We want to know at what share of Y replaced by Pb the volume per atom of YS (rock salt) comes to 20.1 Å³, give or take 0.3 Å³. To find out, we run PBEsol in Quantum ESPRESSO 7.5. Calculations are limited to this set: 0, 25, 50, 75 and 100 %.

At 75 %, our first calculation gives 24.5 Å³. That is too high. One run does not tell us which way to go, so we make a second run at 50 %, which gives 23.0 Å³. A straight line through the last two runs reaches the target at about 2 %. The nearest setting available is 0 %, which gives 20.3 Å³. The result lies within the tolerance, which completes the search.